The pressure at which the shear modulus of BP (zinc blende) reaches 184.78 GPa, within 1.00 GPa, is sought by calculations with PBEsol in VASP. Calculations are available for 0, 5, 10 and 20 GPa only.

Starting at 0 GPa, a value of 163.56 GPa is obtained. The first run was made at the extreme setting and gave a value that is too low, so only settings on one side remain. The next run, at 10 GPa, gives 175.37 GPa. The target is estimated at about 18.0 GPa by a straight line through the last two points. A run at 20 GPa, the nearest available setting, gives 184.66 GPa. The target of 184.78 GPa is met within the tolerance, and the search is stopped.